The target is a mean nearest-neighbour distance of 2.1947 Å for MnO (R-3m), within 0.0010 Å, and the setting to find is the biaxial strain in the (0001) plane. The runs used PBE in the unnamed plane-wave code. The setup allows runs at -3, -2, -1 and 0 % and at no other settings.

I started at -1 %, which gives 2.2095 Å. The value so far is too high. Since stretching a crystal usually moves its atoms apart, the next run was -3 %, which gave 2.1952 Å. That is close enough to 2.1947 Å, so no further runs are needed.